Which of 9 crystals of the Cu3Au type has a Debye temperature of 396.61 K, within 10.00 K? We answer this by calculating one candidate at a time with PBE in VASP 6.6.1.

Previous calculations provide the volume per atom of all candidates, and we summarise them in the table that follows.

```
candidate,volume per atom (Å³)
NbRu3,14.74
InPt3,16.59
Al3Ni,14.21
HfRh3,15.29
CoAu3,16.64
Zn3Au,15.53
LuAl3,18.42
TiRh3,14.24
Co3Ru,11.43
```

Among crystals of the Cu3Au type, a larger volume per atom mostly goes with a lower Debye temperature, as earlier results show. We use this to choose which candidate to calculate. We start with CoAu3 and obtain a Debye temperature of 136.23 K. We are below the target and go to a smaller volume per atom: the calculation for Al3Ni, with a volume per atom of 14.21 Å³, yields 409.50 K. The last two results, on a straight line, point to a volume per atom of roughly 14.32 Å³. Among those left, TiRh3 is closest (14.24 Å³). Result: 476.83 K. The result for TiRh3 moved away from the target, against the rule of thumb. So the volume per atom is not all that counts. We continue the search. Since we are above the target, we move to a larger volume per atom. HfRh3, at 15.29 Å³, gives 398.35 K. This crystal is therefore the one we were looking for, and the search ends after four runs.